Among 9 crystals that contain hydrogen, we want one whose band gap comes to 8.52 eV, within 0.10 eV. The calculations use PBE0 in VASP, one candidate at a time.

We already have the mean atomic mass for all candidates, as listed here:

```
candidate	structure	mean atomic mass (u)
NaH	CsCl type	12.0
NaH	zinc blende	12.0
NaH	P6_3/mmc	12.0
CsH	rock salt	67.0
NaH	rock salt	12.0
LiHS	Ama2	13.3
H4NF	P6_3mc	6.2
H4CN2O	P-42_1m	7.5
CsH	CsCl type	67.0
```

To choose well, we use what earlier results show for crystals that contain hydrogen, namely that a higher mean atomic mass mostly comes with a smaller band gap. Our first candidate, NaH (P6_3/mmc), gives 4.96 eV. To bring the value up, we go to a crystal with a lower mean atomic mass: H4NF, at 6.2 u. This gives 8.58 eV. This crystal meets the target of 8.52 eV, so no more candidates need to be checked. In total the search took two runs.